## Search over biaxial strain in its plane for a set electron affinity in Zr3Hf2S10 (single layer)

For Zr3Hf2S10 (single layer), the biaxial strain in its plane is varied until the electron affinity comes within 0.009 eV of 5.502 eV. All runs use PBE in CP2K. The choice of setting is limited to -2.4, -1.2, 0, +1.2 and +2.4 %.

The first calculation is done at 0 %. It gives 5.475 eV. The value lies below the target. A second point is needed. At -2.4 %, the result is 5.568 eV. A linear estimate from the last two runs puts the target near -0.7 %. The run is made at -1.2 %, the closest available setting. The result is 5.521 eV. -1.2 % and 0 % are neighbouring settings. The target of 5.502 eV lies between their results. Neither result is within the tolerance. The closer one is -1.2 %, with 5.521 eV. A straight line between the two results reaches 5.502 eV at about -0.7 %.